Among 9 crystals of space group I4/mmm, I look for one with a shear modulus of 14.0 GPa, allowing 2.0 GPa either way. Each candidate is calculated separately with SevenNet-l3i5 in SevenNet.

The table shows the mean nearest-neighbour distance of the candidates, taken from earlier calculations.

```json
[
  {"candidate": "AgRe4", "mean nearest-neighbour distance (Å)": 2.71},
  {"candidate": "Cs2RbI3", "mean nearest-neighbour distance (Å)": 3.81},
  {"candidate": "Ti5In2CoN2", "mean nearest-neighbour distance (Å)": 2.23},
  {"candidate": "Cs2RbCl3", "mean nearest-neighbour distance (Å)": 3.42},
  {"candidate": "Ni3Os", "mean nearest-neighbour distance (Å)": 2.53},
  {"candidate": "ZrW2Si2", "mean nearest-neighbour distance (Å)": 2.57},
  {"candidate": "Sr5Ca3", "mean nearest-neighbour distance (Å)": 4.12},
  {"candidate": "Cs2RbF3", "mean nearest-neighbour distance (Å)": 2.92},
  {"candidate": "Cs2RbBr3", "mean nearest-neighbour distance (Å)": 3.58}
]
```

Earlier results for crystals of space group I4/mmm show that those with a larger mean nearest-neighbour distance mostly have a lower shear modulus. I use this to guide my choice.

For Cs2RbBr3, the first crystal I calculate, the result is 3.1 GPa.

The result lies below the target. Next I take Cs2RbCl3, with a smaller mean nearest-neighbour distance of 3.42 Å, and obtain 3.6 GPa.

To bring the value up, I go to a crystal with a smaller mean nearest-neighbour distance: Cs2RbF3 (2.92 Å). It gives 10.9 GPa.

A linear estimate based on the last two results points to a mean nearest-neighbour distance of about 2.71 Å. With 2.71 Å, AgRe4 is the closest candidate left. It gives 61.7 GPa.

The search ends without a match. The rule that guided it, together with the results so far, places the wanted mean nearest-neighbour distance between 2.71 Å and 2.92 Å, and I have no untried candidate in that interval. Of the crystals I computed, Cs2RbF3 came closest at 10.9 GPa.